Screening crystals of the CsCl type for a wanted longitudinal speed of sound

Task: find which of 12 crystals of the CsCl type has a longitudinal speed of sound of 4.07 km/s within 0.09 km/s, calculating the longitudinal speed of sound with PET-OMAD-S in UPET 0.3.1 for one candidate at a time. Earlier calculations give the volume per atom of each candidate:

```
candidate  volume per atom (Å³)
LuZn                       20.1
TaMo                       16.3
LuRu                       17.8
ScCd                       21.1
LaCu                       22.9
TaV                        15.3
ScPt                       17.3
ZrRu                       16.8
VCr                        11.9
ScAu                       18.9
VMo                        14.0
VW                         14.2
```

Among crystals of the CsCl type, a larger volume per atom has mostly gone with a lower longitudinal speed of sound in earlier results, and the choice follows this.

The first candidate is LuRu, with a longitudinal speed of sound of 3.96 km/s. Too low. Next is ScPt, whose volume per atom is smaller (17.3 Å³). Result: 4.08 km/s. This is the crystal sought. The search took two runs.